Selecting among crystals that contain hafnium by volume per atom

The aim was to identify which of 13 crystals that contain hafnium had a volume per atom of 16.99 Å³ within 0.30 Å³. Candidates were calculated one after the other with SOGGA in VASP.

The previously known mean atomic mass of the candidates is tabulated below.

```
candidate,structure,mean atomic mass (u)
HfTiCN,P4mm,63.09
Ca3ZrHf2N6,C2/m,54.37
ScHfAl,P4/nmm,83.48
Hf3Ti3Si4,Amm2,79.14
Hf3AlN2,Immm,98.41
Hf3Si2,P4/mbm,118.33
ZrHf2CN2,Imm2,81.37
HfSe,NiAs type,128.73
Hf3BN2,Immm,95.72
HfSi,Cmcm,103.29
HfTa3C4,Pmmm,96.17
Hf3SiO8,Immm,57.63
ZrHfSiGeO8,I-4m2,41.54
```

The selection relied on a trend observed earlier for crystals that contain hafnium: where the mean atomic mass was higher, the volume per atom was mostly larger as well.

The first candidate was HfTiCN, with a calculated volume per atom of 10.75 Å³.

The value lay below the target, and the search moved to a higher mean atomic mass. The candidate HfSi, with a mean atomic mass of 103.29 u, gave 16.52 Å³.

Since the value fell short of the target, the next candidate was chosen with a higher mean atomic mass. The calculation for Hf3Si2 (118.33 u) yielded 17.45 Å³.

The search terminated after three runs without identifying the wanted crystal. Its mean atomic mass was constrained by the results and the guiding rule to lie between 103.29 u and 118.33 u, yet the untried candidates all lay outside this range. The result closest to it was 17.45 Å³, obtained for Hf3Si2.